Which of 9 crystals that contain sulfur has a mean nearest-neighbour distance of 2.241 Å, within 0.020 Å? You calculate the mean nearest-neighbour distance for one candidate at a time with PBE in CP2K 2026.2.

You start from the known mean atomic masses of the candidates, listed below.

<table>
<tr><th>candidate</th><th>mean atomic mass (u)</th></tr>
<tr><td>In2TeS (Ima2)</td><td>97.3</td></tr>
<tr><td>AlAuTeS (R3m)</td><td>95.9</td></tr>
<tr><td>CaSO4 (F-43m)</td><td>22.7</td></tr>
<tr><td>HfPbS3 (cubic perovskite)</td><td>96.4</td></tr>
<tr><td>ScAlGaInS6 (R3)</td><td>44.9</td></tr>
<tr><td>Zn5PbS6 (P3m1)</td><td>60.5</td></tr>
<tr><td>AlGaCu2S4 (P-3m1)</td><td>44.0</td></tr>
<tr><td>Re3MoSb2S4 (Pm)</td><td>102.6</td></tr>
<tr><td>ZrSnTeS3 (P2_1)</td><td>72.3</td></tr>
</table>

The choice follows a trend from earlier results for crystals that contain sulfur. Where the mean atomic mass is higher, the mean nearest-neighbour distance is mostly larger as well.

The first candidate is HfPbS3, and its mean nearest-neighbour distance comes out as 2.683 Å.

To bring the value down, you take Zn5PbS6, with a lower mean atomic mass (60.5 u), and obtain 2.402 Å.

A straight line through the last two results puts the target at a mean atomic mass of about 39.9 u. Of the candidates left, AlGaCu2S4 comes nearest with 44.0 u, and it gives 2.235 Å.

That matches the target of 2.241 Å, and the search ends after three runs.